The biaxial strain in the (0001) plane at which ScAl2BiO6 (R3) attains a prescribed band gap

This section determines, by calculation with HSE06 in VASP 6.6.1, the biaxial strain in the (0001) plane that gives ScAl2BiO6 (R3) a band gap of 4.071 eV to within 0.006 eV. All calculations use structures relaxed beforehand with PBE. At settings other than 0, +1, +2 and +3 %, no runs could be done.

At 0 %, the first calculation yields 4.195 eV. The value from the first run is too high, and that run used the extreme setting. Accordingly, the search continues on the one remaining side with +1 %, which gives 4.157 eV.

By a linear estimate based on the last two runs, the target lies at about +3.3 %. The next run is therefore at +3 %, with the result 4.070 eV. With this value the tolerance is met, and the search is complete.